Which of 10 crystals that contain aluminium has a minimum direct gap of 0.47 eV, within 0.10 eV? Candidates were calculated one after another with PBEsol in FLEUR. All calculations were performed on structures relaxed beforehand with PBE. Each candidate's mean atomic mass, known in advance, appears in the table below.

| candidate | mean atomic mass (u) |
|---|---|
| Al2GaInO6 (R3) | 33.5 |
| ScAlO3 (R32) | 24.0 |
| LaTiAlSnO6 (F-43m) | 42.8 |
| Al2InP3 (P3m1) | 43.6 |
| AlGaSbAs (R3m) | 73.3 |
| ScAl5N6 (R32) | 22.0 |
| Al2SnPbO6 (Imm2) | 47.6 |
| Al5InN6 (P31m) | 27.8 |
| Al5GaN6 (Cm) | 24.1 |
| Sc3Al3Ga2N8 (P3m1) | 29.2 |

Among crystals that contain aluminium, a higher mean atomic mass has mostly gone with a smaller minimum direct gap in earlier results. The search was guided by this relation. With ScAlO3 as the first candidate, the minimum direct gap is 4.43 eV. With the value above the target, we turned to AlGaSbAs, whose mean atomic mass is higher at 73.3 u, giving 0.19 eV. The result falls short of the target. Moving to a lower mean atomic mass, we calculated Al2SnPbO6 (47.6 u) and obtained 1.59 eV. With the results in hand and the search rule applied, the wanted crystal is expected to have a mean atomic mass between 47.6 u and 73.3 u. Among the candidates not yet tried, none lies in that range, and the search therefore ends here. The closest value was found for AlGaSbAs, namely 0.19 eV.